Using PBEsol in Quantum ESPRESSO, we calculate the maximum gap near the Fermi level of Na2SiO3 (Cmc2_1) at several values of the share of Na replaced by Zn until it reaches 3.888 eV, within 0.070 eV. Calculations are available only at 0, 8.33, 12.5 and 25 %, so the answer has to be chosen from among these settings.

At 8.33 %, the first run gives a value of 3.058 eV. The result falls short of the target, and one run cannot tell us which way to go. A second run at 0 % gives 3.908 eV. That is close enough to the target, and the search is complete after two runs.